This search looks for the strain along [0001] under uniaxial stress at which the band gap of CdZnS2 (R3m) hits 1.53 eV to within 0.01 eV, using PBEsol as implemented in SIESTA. Only -2.4, -1.6, -0.8 and 0 % are available as settings for a run.

The first run, at 0 %, gives 1.44 eV.

The first run sat at one end of the available range and came out too low, so only settings on one side remain. The next run uses -1.6 % and gives 1.50 eV.

Fitting a straight line to the last two runs gives an estimate of about -2.40 %. We take -2.4 %, as close as we can get, and obtain 1.53 eV.

This is within the tolerance, and the search is complete after three runs.